### Screening crystals that contain fluorine by band gap

The task is to find which of 12 crystals that contain fluorine comes to a band gap of 2.09 eV, allowing 0.20 eV. The candidates are calculated with LDA in GPAW, one at a time. The crystal structures used here had been relaxed beforehand with a different method, rev-vdW-DF2. Each candidate's mean atomic mass is known in advance and appears in the table below.

```
candidate	structure	mean atomic mass (u)
BePbF4	Pnma	49
BaPb2C2O6F2	R-3m	55
CrFeBr3F3	R3	51
GeF2	Pnma	37
MgPbF4	Pmn2_1	51
In2SbF	P-6m2	93
Sn2OF2	C2/m	58
MoSbF	P-6m2	79
PbF2	Pnma	82
PTeF	P-6m2	59
AuBiNF	P3m1	110
HF	Cmc2_1	10
```

For crystals that contain fluorine, previous calculations suggest that a higher mean atomic mass usually goes together with a smaller value of the band gap. The search made use of this trend.

The search starts with GeF2, which gives 3.98 eV. The value is too high. The next choice is therefore Sn2OF2, which has a higher mean atomic mass of 58 u, and its result is 2.35 eV. The last two results give a straight line. The target lies at a mean atomic mass of about 61 u. Of the candidates left, PTeF is closest (59 u). It gives 0.00 eV. Taking the results so far together with the rule that guided the search, the crystal we were looking for should have a mean atomic mass between 58 u and 59 u. None of the remaining candidates falls in that range, so the search ends here without a match. The closest result was that of Sn2OF2, at 2.35 eV.